We want the biaxial strain in the (0001) plane at which Ce2ZrO6 (P-3m1) has a volume per atom of 12.74 Å³, within 0.02 Å³. To find it, runs are made with PBE in VASP. Calculations can be run only at the following settings: -0.8, 0, +0.8 and +1.6 %.

At +0.8 %, the starting point, the result is 12.87 Å³. As things stand the result is too high. We know that stretching a crystal usually gives it more volume, and this points towards 0 %. That setting gives 12.78 Å³.

The direction was right, but the step fell short, so we continue to -0.8 %. The result is 12.69 Å³. No available setting meets the tolerance. The neighbouring settings -0.8 % and 0 % give results on either side of 12.74 Å³, and the closest is 0 %, at 12.78 Å³. Interpolating linearly between them, the target would be reached at roughly -0.36 %.